Using PBEsol in VASP 6.6.1, the effective electron mass of 14 crystals that contain lead is calculated one at a time until one comes to 0.58 mₑ, within 0.02 mₑ.

From earlier calculations, the minimum direct gap of each candidate is already known. Here they are:

| candidate | structure | minimum direct gap (eV) |
|---|---|---|
| Sr2HfPbO6 | C2/m | 2.25 |
| Ta2Pb3O8 | C2 | 3.02 |
| MgSn2PbO6 | P4/mmm | 2.63 |
| PbPTe3 | P2_1/c | 0.62 |
| Ti2SnPb3O9 | P4/mmm | 1.72 |
| RbPb2IO6 | Fm-3m | 1.99 |
| Hg3Pb3TeSe2S3 | P31m | 0.57 |
| BaZrHfPbO6 | Pmm2 | 3.74 |
| Ba3SrZr2Pb2O12 | I4mm | 0.68 |
| SiGe2PbO8 | Cmmm | 0.71 |
| NbPb2BiO6 | Pmm2 | 1.62 |
| BaTiPb2O6 | P4mm | 1.06 |
| SrPb2P2O8 | R-3m | 3.96 |
| CsPbBr3 | cubic perovskite | 1.45 |

Among crystals that contain lead, a larger minimum direct gap has mostly gone with a larger effective electron mass in earlier results. That helped decide which candidate to try. Starting with RbPb2IO6, the result was 0.37 mₑ. Since the result is below the target, I moved to a larger minimum direct gap and took BaZrHfPbO6 (3.74 eV), which gave 0.57 mₑ. Since that is close enough to 0.58 mₑ, this crystal is the one the search was meant to find, and the search ends after two runs.